Finding the biaxial strain in the (0001) plane at which MoSeS (P6_3mc) reaches a target isotopically pure lattice thermal conductivity at 300 K

To find the biaxial strain in the (0001) plane that brings the isotopically pure lattice thermal conductivity at 300 K of MoSeS (P6_3mc) to 43.5 W/(m K) (tolerance 0.3 W/(m K)), we ran a series of rev-vdW-DF2 calculations in VASP. Within this study, runs can be made at -1, 0, +1 and +2 % and at no other setting.

The first run, at +2 %, gives 41.0 W/(m K).
0 % was tried next, because the first run, made at the end of the range of settings, gave a value that was too low and left candidates on one side only. It gave 45.1 W/(m K).
A straight line through the last two runs reaches the target at about +0.8 %. The nearest available setting, +1 %, gives 43.4 W/(m K).
After three runs, the setting +1 % gives 43.4 W/(m K), which meets the target of 43.5 W/(m K).